The lattice parameter a of Cd4Te2SeS (Pm) should come to 7.23 Å, within 0.01 Å. Calculations in the unnamed plane-wave code with r2SCAN+D3(BJ) show at which pressure this happens. Runs are possible only at 0, 1, 2 and 4 GPa.

The first try uses 2 GPa and yields 7.15 Å.

The value so far is too low. Since pressure usually shortens the lattice parameters, the next run uses 0 GPa. It gives 7.23 Å. That is within the tolerance. The search ends after two runs.